The aim is to find the biaxial strain in the (0001) plane that gives CsKSnH6O6 (R3) a volume per atom of 12.36 Å³, to within 0.01 Å³. We run calculations with PBE in VASP 6.6.1 to find it. Only the following settings are possible for the runs: 0, +1, +2 and +3 %.

The first run is at 0 %. It gives 12.31 Å³.

The result was too low, so the setting had to change. From physics, stretching a crystal usually gives it more volume. This points to +1 %, which gave 12.36 Å³. This is within the tolerance, and the search is finished.